### Finding the biaxial strain in the (100) plane that gives Si2GeO6 (C222) its desired band gap

The aim here is to find the biaxial strain in the (100) plane at which Si2GeO6 (C222) attains a band gap of 4.67 eV, to within 0.02 eV. The answer comes from calculations with LDA, run in GPAW. Relaxation of the crystal structures preceded these calculations and was carried out with PBEsol. Within this study, a crystal can be computed at -2, -1, 0, +1 and +2 % only.

A first calculation at 0 % yields 4.55 eV.

The result is too low. To learn which way the value moves, a second calculation is made at −1 %, which returns 4.62 eV.

A straight line through the last two runs reaches the target at about −1.7 %. The nearest available setting is −2 %, which gives 4.68 eV.

That is close enough to the target of 4.67 eV, so the search stops after three runs.